The task here is to find the biaxial strain in the plane normal to [001] at which the band gap of BaH2 (P-3m1) comes to 1.14 eV, within 0.03 eV. We answer it by calculation with PBE+D3(BJ) in the unnamed plane-wave code. For this question the available settings are -2.23, -1.78, -1.49, 0, +0.5, +0.61, +2.96 and +4.56 %, and the answer must be drawn from among them.

At 0 %, the starting point, the result is 0.71 eV. Since the value is too low and a single run gives no direction, a further run follows at +2.96 %. It gives 0.99 eV. The last two runs, joined by a straight line, point to roughly +4.55 %. At +4.56 %, the nearest available setting, the result is 1.13 eV. With this result inside the tolerance, the search is complete. It took three runs.